Setting the density of TiMo (Cmmm) through the biaxial strain in the (001) plane

We search for the biaxial strain in the (001) plane that brings the density of TiMo (Cmmm) to 7.488 g/cm³ ± 0.009 g/cm³. All runs use r2SCAN in GPAW. Runs are possible only at -1.5, -0.75, 0, +0.75 and +1.5 %.

The search begins at 0 %, which gives 7.534 g/cm³. The value so far is too high. Since stretching a crystal usually lowers its density, the next setting is +1.5 %. It gives 7.436 g/cm³. From a straight line through the last two points, the target lies at about +0.70 %. The run at +0.75 % gives 7.485 g/cm³. The target is met within the tolerance, and the search is complete.